### Mean nearest-neighbour distance of GaN (wurtzite) as a function of strain along [0001] under uniaxial stress

Goal: find the strain along [0001] under uniaxial stress at which the mean nearest-neighbour distance of GaN (wurtzite) equals 1.956 Å to within 0.001 Å. Method: PBE calculations in VASP 6.6.1. Runs can be done at -2, -1, 0, +1 and +2 %, and at no other setting.

At 0 %, the first run gives 1.968 Å. At this point the result is too high. It is known that stretching a crystal usually moves its atoms apart. Applying this, the next setting is -1 %, and the run gives 1.966 Å. The last step went the right way but not far enough. The next run is further on, at -2 %. It gives 1.957 Å. This lies within the tolerance around the target, and the search is complete after three runs.